### Adjusting the share of Hg replaced by Zn to set the density of Cd3Hg2Te4Se (I-4m2)

At which share of Hg replaced by Zn does the density of Cd3Hg2Te4Se (I-4m2) reach 6.291 g/cm³, within 0.050 g/cm³? We answer this with Stillinger-Weber calculations in LAMMPS. We can run calculations at 0, 25, 50, 75 and 100 %, and at no other settings.

A first calculation at 75 % yields 6.045 g/cm³. The value is below the target. One run alone cannot tell us the direction, so we try 100 % next and obtain 5.780 g/cm³. A linear estimate from the last two results puts the target near 52 %. We therefore run at 50 %, the closest available setting, and obtain 6.296 g/cm³. Since this lies within the tolerance, no further runs are needed.

All runs mentioned above appear in the table below, arranged in the order in which they were performed.

| share replaced (%) | density (g/cm³) |
|---|---|
| 75 | 6.045 |
| 100 | 5.780 |
| 50 | 6.296 |